## Finding the biaxial strain in the (001) plane that gives ZnGeP2 (I-42d) a target volume per atom

This search asks at which biaxial strain in the (001) plane the volume per atom of ZnGeP2 (I-42d) reaches 19.41 Å³, within 0.05 Å³. PET-MAD-S 1.6 calculations in UPET answer it. The data set contains runs at -3, -2, -1 and 0 % only.

The first run, at 0 %, gives 19.99 Å³. So far the result is too high. Because stretching a crystal usually gives it more volume, the next run uses -1 % and obtains 19.77 Å³. A linear estimate from the last two runs puts the target near -2.6 %. We run at -3 %, the closest setting available, and obtain 19.32 Å³. The runs at -3 % and -1 % enclose the target. A run at -2 %, between the two, yields 19.55 Å³. Between -3 % and -2 % the result passes the target of 19.41 Å³, but both values stay outside the tolerance and no further setting is available. The best result is 19.32 Å³, at -3 %. A straight line through the two results reaches the target at about -2.6 %.